Here we look for the biaxial strain in the (010) plane at which the in-plane stress of LiGaAsCl (I2_12_12_1) equals −0.665 GPa, within 0.090 GPa, based on PBE calculations in GPAW 26.7.0. Runs are available only at the following settings: -2, -1, +1 and +2 %.

At −1 %, the starting point, the result is −0.409 GPa.

At this point the value is too high. We know that more stretching needs more tensile stress. Following that, the next choice is −2 %, and the result is −0.862 GPa.

The search ends without a match. Settings −2 % and −1 % are neighbours, and the target of −0.665 GPa falls between their results, yet both miss the tolerance. The nearer one is −2 %, which gives −0.862 GPa. Drawing a straight line between the two results puts −0.665 GPa at roughly −1.6 %.